Search among crystals that contain germanium for a prescribed effective hole mass

Among 12 crystals that contain germanium, a crystal with an effective hole mass of 5.98 mₑ, within 0.10 mₑ, was sought. The effective hole mass was calculated for one candidate at a time with TPSS in VASP. The structures used in these calculations had previously been relaxed with PBEsol.

The table below lists the minimum direct gap of each candidate as known from earlier calculations.

```
candidate  structure  minimum direct gap (eV)
Si3Ge           P3m1                      0.8
Mg2GeH2O5       Imm2                      4.2
Si6Ge            R3m                      1.5
Ge4SnTe5          Cm                      0.3
Mg2SiGeO6         Cm                      3.6
Si2GeSnO8         Pm                      2.5
Ti2GeSnO8       Cmm2                      1.8
GeTeO4          Cmmm                      1.7
Zr2GeSnO8       Cmm2                      2.7
Si2GeSnO8       Cmm2                      2.6
Ge3SnS4           Cm                      0.9
GeSO3         P2_1/m                      3.4
```

For crystals that contain germanium, earlier results indicate that the effective hole mass tends to be larger when the minimum direct gap is larger. This was used to select the next candidate.

The search starts with Zr2GeSnO8, which gives 1.84 mₑ. This is below the target, so a crystal with a larger minimum direct gap was chosen next: Mg2GeH2O5, whose minimum direct gap is 4.2 eV. It gives 5.93 mₑ. For Mg2GeH2O5, the calculated value of 5.93 mₑ meets the target, and the search ends after two runs.